# Defect formation energy of oxygen vacancies in crystals that contain oxygen: selection of a candidate

The question is which of 8 oxygen vacancies in crystals that contain oxygen has a defect formation energy within 0.070 eV of 3.780 eV. PBE+D3(BJ) calculations in CP2K are done for one candidate at a time. From earlier calculations, the maximum shift of a host atom of each candidate is known. The values are given in the following table.

\begin{tabular}{lrrr}
\hline
candidate & crystal structure & defect & max. shift of a host atom (Å) \\
\hline
In2CdO4 & spinel & O vacancy, cell of 27 atoms & 0.33 \\
GeSnO4 & Cmmm & O vacancy (next to 1 Ge and 2 Sn), cell of 23 atoms & 0.21 \\
SiO2 & Pbcn & O vacancy, cell of 23 atoms & 0.09 \\
Li2CdSiO4 & C2/m & O vacancy (5-fold site), −2.4\% biaxial strain in the (001) plane, cell of 23 atoms & 0.79 \\
CuAuO & Cmme & O vacancy, cell of 23 atoms & 0.43 \\
LiHO & – & O vacancy, sheet, cell of 23 atoms & 1.08 \\
SiGe3O8 & C2 & O vacancy (site 3 of 4), cell of 23 atoms & 0.36 \\
Si2GeSnO8 & Cmmm & O vacancy (next to 1 Ge and 2 Si), cell of 23 atoms & 0.76 \\
\hline
\end{tabular}

Earlier results for oxygen vacancies in crystals that contain oxygen show that those with a larger maximum shift of a host atom mostly have a higher defect formation energy. This was used to guide the choice. For the first candidate, the O vacancy in Li2CdSiO4, the result is 5.337 eV. Because the result is too high, the O vacancy in CuAuO is calculated next, as its maximum shift of a host atom of 0.43 Å is smaller. It gives 0.556 eV. A straight line through the last two results puts the target at a maximum shift of a host atom of about 0.67 Å. Of the crystals left, the O vacancy in Si2GeSnO8 comes nearest, at 0.76 Å, and gives 4.130 eV. Based on the results and the rule used to guide the search, the crystal sought should have a maximum shift of a host atom between 0.43 Å and 0.76 Å. None of the remaining candidates falls within these limits, so the search was stopped. The nearest value came from the O vacancy in Si2GeSnO8 (4.130 eV).